This section concerns the biaxial strain in the (10-10) plane needed for the density of MnSe (NiAs type) to reach 6.264 g/cm³, within a tolerance of 0.008 g/cm³. I ran PBEsol calculations in VASP 6.6.1 at successive settings. Calculations can be carried out only at the following settings: 0, +0.5, +1 and +1.5 %.

I began at +0.5 % and obtained 6.241 g/cm³.

It is known that stretching a crystal usually lowers its density. As my value so far was too low, I moved to 0 %, where the calculation gave 6.280 g/cm³. Neither 0 % nor +0.5 % brought the result within the tolerance, although these adjacent settings bracket the target of 6.264 g/cm³. The best of the two is 0 %, at 6.280 g/cm³. By linear interpolation, the target would be met at approximately +0.21 %.